## BiSbO4 (Cmmm): finding the biaxial strain in the (001) plane for a given band gap

For BiSbO4 (Cmmm), which biaxial strain in the (001) plane gives a band gap of 0.55 eV, within 0.01 eV? Each run is an LDA calculation in CP2K. Runs can be made only at -1.6, -0.8, 0, +0.8 and +1.6 %. Settings in between cannot be run.

First run: 0 %, giving 0.60 eV. Too high. A single run cannot tell which way to go. The next run is at +0.8 %: 0.64 eV. Draw a straight line through the last two results. It meets the target at roughly -1.00 %. Next run: -0.8 %, giving 0.55 eV. The target was 0.55 eV. This result is within the tolerance, so the search ends.